We want the strain along [111] under uniaxial stress that brings the mean nearest-neighbour distance of C (diamond) to 1.5077 Å, with a tolerance of 0.0020 Å. To find it, we run calculations with MS0 in VASP 6.6.1 at several settings. Keep in mind that results can be obtained for -2.4, -1.2, 0, +1.2 and +2.4 % only, so those are the settings we can check.

Run one is at 0 % and yields 1.5399 Å. The value so far is too high. Since stretching a crystal usually moves its atoms apart, the next setting should be −2.4 %. It gives 1.5065 Å.

This meets the target of 1.5077 Å within the tolerance, which took two runs in all. For the record, interpolation between the runs puts exactly 1.5077 Å at roughly −2.31 %.